# Target electron affinity search in sheets that contain sulfur

This search goes through 12 sheets that contain sulfur, calculating the electron affinity of each in turn with LDA in SIESTA 5.4.2, until one reaches 5.56 eV within 0.06 eV. Structures used here were relaxed beforehand with r2SCAN+D3(BJ). Earlier calculations give the band gap of each candidate:

```
candidate           form  band gap (eV)
TiZnAs2S8       2 layers          0.276
MoSeS           2 layers          1.272
Sb2S3       single layer          1.168
Pt2Se3S     single layer          1.387
GaS             2 layers          2.021
In2SeS          2 layers          1.114
ZrS2            5 layers          0.845
HfSeS           5 layers          0.502
Mo2Se3S         2 layers          0.989
ZrHfTiS6        2 layers          0.590
Zr2Hf3SeS9  single layer          0.936
W2Se3S      single layer          1.659
```

For sheets that contain sulfur, a larger band gap has mostly gone with a smaller electron affinity in earlier results. The choice is guided by that.

1. The first candidate is Mo2Se3S, and its electron affinity comes out as 4.16 eV.
2. Since the result falls short of the target, TiZnAs2S8 follows, with a smaller band gap of 0.276 eV, and yields 5.56 eV.

With a result matching 5.56 eV, this crystal is the one looked for. It took two runs.